We looked for the biaxial strain in the (111) plane that brings the density of Mn3S4 (Fd-3m) to 4.004 g/cm³ (tolerance 0.010 g/cm³), calculating with MACE-MPA-0 in MACE 0.3.16. The settings open to us are limited to 0, +1.2, +2.4 and +3.6 %.

The first run, at 0 %, gives 4.082 g/cm³. So far the result is too high, and stretching a crystal usually lowers its density. That points to +1.2 %, which gives 3.998 g/cm³. That is within the tolerance of the target, so the search stops here.